We search 10 crystals that contain zirconium for a formation energy of −0.88 eV/atom, within 0.07 eV/atom, calculating one candidate after another with PET-OMat-S as implemented in UPET. The mean nearest-neighbour distance of every candidate is already known from earlier calculations. The table below collects these values.

```
candidate	structure	mean nearest-neighbour distance (Å)
ZrHfTi2N4	Cmmm	2.21
ZrNb3N4	R-3m	2.24
ZrTi7Si8	Amm2	2.61
Zr7HfN8	I4/mmm	2.28
Zr3Ag3Hg2	Pmm2	2.96
ZrNiSi2	P4/mmm	2.72
ZrHfVN3	P3m1	2.19
Li3Zr2Ir3B	R3m	2.24
ZrCu	CsCl type	2.83
ZrCo6Si2Sn4	P-6m2	2.57
```

Looking at earlier results for crystals that contain zirconium, a larger mean nearest-neighbour distance usually comes with a higher formation energy. The search makes use of this.

We begin with Zr3Ag3Hg2, whose formation energy comes out as 0.02 eV/atom.

With the result above the target, we try ZrCo6Si2Sn4, whose mean nearest-neighbour distance of 2.57 Å is smaller. Its result is −0.20 eV/atom.

That is too high, so we turn to a crystal with a smaller mean nearest-neighbour distance: Zr7HfN8, whose mean nearest-neighbour distance is 2.28 Å. It gives −1.82 eV/atom.

The search ended without a match. Going by the results so far and the rule that guided the search, the wanted crystal should have a mean nearest-neighbour distance between 2.28 Å and 2.57 Å, but none of the untried candidates falls in that range. The closest result was that of ZrCo6Si2Sn4, at −0.20 eV/atom.